**Searching films with (100) faces for a target electron affinity**

Candidates from a set of 12 films with (100) faces are calculated one at a time with HISS in the unnamed plane-wave code, until one shows an electron affinity of 4.29 eV within 0.07 eV. Before these calculations, the crystal structures are relaxed with HSE06. We collect the band gap of the candidates, taken from earlier calculations, in the following table.

```
candidate        crystal structure    film  band gap (eV)
TaZn2N3(100)                Cmc2_1   4.9 Å          3.665
Ag2GeTeS2(100)                Imm2   6.2 Å          1.688
SrAlGaSe4(100)              P4/nbm  11.5 Å          3.482
Ga2O3(100)                    Pbcn  11.0 Å          5.065
Sr2TiO4(100)                I4/mmm   7.7 Å          4.347
Pb3O4(100)                    Pbam  17.0 Å          2.611
TeO2(100)               P2_12_12_1   8.6 Å          4.322
SrS3(100)                     Aea2   6.7 Å          2.747
CdSn4Se5(100)                 I4/m   9.3 Å          1.167
Mg2ZnCdSe4(100)              I-42m   5.9 Å          1.980
SrB2C2(100)                 I4/mcm  10.8 Å          2.047
Ba2HfSe4(100)               I4/mmm  12.8 Å          1.690
```

For films with (100) faces, earlier results link a larger band gap to a smaller electron affinity in most cases, which directs the search.

We start with Ga2O3(100), whose electron affinity comes out at 3.07 eV. This is too low, so we turn to a crystal with a smaller band gap: SrAlGaSe4(100), with 3.482 eV, gives 3.51 eV. The value falls short of the target, and we choose Pb3O4(100), whose band gap is smaller at 2.611 eV. It gives 4.33 eV. This crystal therefore matches the target of 4.29 eV, and the search stops after three runs.